Using LAMMPS with rigid-ion Morse, runs at several values of the strain along [100] under uniaxial stress are made until the minimum optical phonon frequency of GeSnO4 (Cmmm) is within 1 cm⁻¹ of 166 cm⁻¹. Runs are available only at the following settings: -0.8, 0, +0.8 and +1.6 %.

The first run, at +1.6 %, gives 176 cm⁻¹. A first run at the edge of the range gave too high a value. There is nothing further out to try, so the search moves inward to 0 %, which yields 166 cm⁻¹. This is close enough to 166 cm⁻¹, so no further runs are needed.